# A crystal with a set refractive index, chosen from crystals of space group R3m that contain oxygen

The refractive index of 10 crystals of space group R3m that contain oxygen is calculated one by one with PBEsol in the unnamed plane-wave code until one comes within 0.03 of 1.64. The following table lists the band gap of each candidate, taken from earlier calculations.

| candidate | band gap (eV) |
|---|---|
| PbZrO3 | 3.0 |
| K2BrClO6 | 4.3 |
| CsKNb2O6 | 2.6 |
| BaTiO3 | 2.3 |
| Rb2IBrO6 | 3.2 |
| KLiNb2O6 | 2.5 |
| BaSrTi2O6 | 2.1 |
| VGa3O7 | 3.4 |
| ScSbO3 | 3.3 |
| SnPbO3 | 1.2 |

Since earlier results for crystals of space group R3m that contain oxygen show that those with a larger band gap mostly have a lower refractive index, the band gap of each candidate offered a guide to where its refractive index would lie.

The first candidate is Rb2IBrO6, and its refractive index comes out as 1.82.

The result is too high. Turning to a larger band gap, the next candidate is VGa3O7 (3.4 eV), which gives 2.05.

With VGa3O7, the result moved in the wrong direction, so the band gap does not fully determine the outcome. The search continues from here. With the value too high, a candidate with a larger band gap follows. K2BrClO6, whose band gap is 4.3 eV, gives 1.63.

The crystal therefore meets the condition, and no further candidates need to be checked.